Our task is to find the share of S replaced by O that brings the mean nearest-neighbour distance of CrSBr (single layer) to 2.270 Å, within 0.006 Å. Each trial is a calculation with PBEsol, run in GPAW. Runs can only be made at 0, 25, 50, 75 and 100 %.

A first calculation at 100 % gives 2.130 Å. The opening run, at one extreme of the settings, fell short of the target. Because of this, only settings on one side are left. We try 50 % next and obtain 2.268 Å. That value is near enough to the target, so we stop after two runs.